# Which strain along [001] under uniaxial stress gives W3Mo2Si10 (C2/m) the wanted uniaxial stress

To find the strain along [001] under uniaxial stress that gives W3Mo2Si10 (C2/m) a uniaxial stress of -2.878 GPa within 0.400 GPa, I ran PET-OMAD-S calculations in UPET. Settings other than -1, -0.5, +0.5 and +1 % cannot be run.

The first run, at -1 %, gives -3.656 GPa. The value so far is too low. Since more stretching needs more tensile stress, the next run was -0.5 %, which gave -1.788 GPa. There is no setting that meets -2.878 GPa within the tolerance. The results for the neighbouring settings -1 % and -0.5 % lie on either side of it, and neither is close enough. -1 % is the closer one, at -3.656 GPa. Joining the two results with a straight line gives about -0.79 % for the target.